### Which pressure brings Sc2AlGaO6 (Cm) to the desired lattice parameter a

I looked for the pressure at which Sc2AlGaO6 (Cm) has a lattice parameter a of 12.0766 Å, allowing 0.0100 Å either way, using PBE in Quantum ESPRESSO. Please keep in mind that the runs are restricted to 0, 2.5, 5 and 7.5 GPa.

A first run at 0 GPa gave a value of 12.2473 Å. With the result too high, I relied on the fact that pressure usually shortens the lattice parameters. That points towards 5 GPa, which gave 12.0748 Å.

As this is within the tolerance, no further runs were needed. The search took two runs in total. Between the runs, exactly 12.0766 Å would lie at about 4.95 GPa, by interpolation.